For VPt (Pmma), the strain along [010] under uniaxial stress is varied until the mean nearest-neighbour distance equals 2.639 Å within 0.002 Å. Each run is an HSE06 calculation in the unnamed code. The set of permitted settings is -1.6, -0.8, 0, +0.8 and +1.6 %. Runs outside this set are not possible.

A first calculation at 0 % returns 2.652 Å. The current value is too high. Since stretching a crystal usually moves its atoms apart, the next run uses -0.8 %. It gives 2.639 Å. The result meets the target of 2.639 Å within tolerance. The search ends after two runs.